# Required strain along [1-100] under uniaxial stress for a target volume per atom in GaAlN2 (P3m1)

The volume per atom of GaAlN2 (P3m1) depends on the strain along [1-100] under uniaxial stress. Target: 11.12 Å³, tolerance 0.01 Å³. Each run is a PBE calculation in the unnamed code. We can run at -1.5, -1, -0.5 and 0 % and at no other setting.

First run, at −1 %: 11.15 Å³.

It is known that stretching a crystal usually gives it more volume. The value is too high, so −1.5 % is the next setting. It gives 11.12 Å³. The result is close enough to 11.12 Å³. The search ends here, after two runs.